Using PET-OMat-S in UPET, we determined the strain along [1-100] under uniaxial stress required for the volume per atom of MgZnO2 (P-6m2) to equal 11.55 Å³ within 0.01 Å³. Runs are available at -2, -1, 0, +1 and +2 % and at no other settings.

The search started at -1 %, where the value obtained was 11.58 Å³. The next setting, -2 %, was selected on physical grounds: the value so far was too high, and stretching a crystal usually gives it more volume. This run gave 11.55 Å³. With this value inside the tolerance, the search was concluded.